### Crystals that contain mercury: search for a given minimum direct gap

Among 13 crystals that contain mercury, we looked for a minimum direct gap of 0.18 eV to within 0.03 eV, calculating one candidate at a time with rSCAN in VASP 6.6.1. Before these calculations, all structures had already been relaxed with r2SCAN.

We used the known mean atomic mass of the candidates, listed here.

| candidate | structure | mean atomic mass (u) |
|---|---|---|
| Zn2HgTe2Se | P3m1 | 111 |
| KHgSe | C2/m | 106 |
| Zn5HgTe6 | Pm | 108 |
| Zn5HgSe6 | Pm | 83 |
| Cd5HgSeS5 | P31m | 83 |
| Zn2CdHgS4 | R3m | 72 |
| Zn2CdHgSe4 | R3m | 95 |
| Zn5HgS6 | Pm | 60 |
| MgCd2Hg3S6 | P3m1 | 87 |
| Mg5Hg3SeS7 | P3m1 | 64 |
| ZnCd3HgTe4Se | C222 | 119 |
| CaCdHg6S8 | P-42m | 101 |
| HgCdTe2 | P3m1 | 142 |

Among crystals that contain mercury, a higher mean atomic mass had mostly gone with a smaller minimum direct gap in earlier results, and we chose candidates accordingly.

1. The first candidate was Zn5HgS6, and its minimum direct gap came out as 1.77 eV.
2. This was too high, so a crystal with a higher mean atomic mass came next: HgCdTe2, whose mean atomic mass is 142 u. It gave 0.16 eV.

It was within the tolerance, so this crystal was the one sought and the search stopped.